Calculations with PET-OMat-S+D3(BJ) in UPET 0.3.1 are used to find the biaxial strain in the (0001) plane that brings the strain normal to the plane of In6As5N (P31m) to 1.44 % within 0.10 %. Calculations are available only at the following settings: -2.4, -1.2, +1.2 and +2.4 %.

At -1.2 %, the initial run gives 0.71 %.

At this stage the result is too low. It is known that a crystal that is stretched in a plane usually gets thinner across it. The search therefore moves to -2.4 %, where the value is 1.43 %.

The result is close enough to the target, and the search stops after two runs.